Using VASP 6.6.1 and optPBE-vdW, the density is calculated for candidates from a set of 11 crystals that contain oxygen, one at a time, until a value within 0.10 g/cm³ of 6.40 g/cm³ is found.

The following table gives the mean atomic mass of every candidate, which is available in advance.

```json
[
  {"candidate": "Ba2ZrSnO6", "structure": "Fm-3m", "mean atomic mass (u)": 58.1},
  {"candidate": "SrAuO2", "structure": "P4/mmm", "mean atomic mass (u)": 79.1},
  {"candidate": "InGaZnO4", "structure": "R3m", "mean atomic mass (u)": 44.8},
  {"candidate": "SrAgO2", "structure": "P4/mmm", "mean atomic mass (u)": 56.9},
  {"candidate": "GeO2", "structure": "C2/m", "mean atomic mass (u)": 34.9},
  {"candidate": "NbAlO4", "structure": "P2_12_12", "mean atomic mass (u)": 30.6},
  {"candidate": "CuAuO2", "structure": "R-3m", "mean atomic mass (u)": 73.1},
  {"candidate": "CO", "structure": "zinc blende", "mean atomic mass (u)": 14.0},
  {"candidate": "Ti4C3O", "structure": "Cmmm", "mean atomic mass (u)": 30.4},
  {"candidate": "VCdO3", "structure": "I4/mcm", "mean atomic mass (u)": 42.3},
  {"candidate": "BaTiO3", "structure": "Amm2", "mean atomic mass (u)": 46.6}
]
```

Among crystals that contain oxygen, a higher mean atomic mass has mostly gone with a higher density in earlier results. The next candidate is chosen on this basis.

Run 1, CuAuO2: 8.16 g/cm³.

To lower the result, SrAgO2 is chosen, whose mean atomic mass is lower (56.9 u). Its value is 6.15 g/cm³.

From a linear estimate, the target corresponds to a mean atomic mass near 58.9 u. Ba2ZrSnO6, with 58.1 u, is the nearest remaining choice and gives 6.48 g/cm³.

With 6.48 g/cm³, Ba2ZrSnO6 fulfils the condition, and the search ends after three runs.